The question was at which biaxial strain in the (0001) plane the volume per atom of B2PN (R3m) came to 8.675 Å³, within 0.030 Å³. This was answered by PET-MAD-S 1.6 calculations in UPET 0.3.1. Runs were possible only at -2, -1, 0, +1 and +2 %.

First run at +1 %: 8.979 Å³.
Since the value was too high and stretching a crystal usually gives it more volume, the setting was moved to -1 %. That run gave 8.681 Å³.
The search ended here, since the result was inside the tolerance. Total: two runs.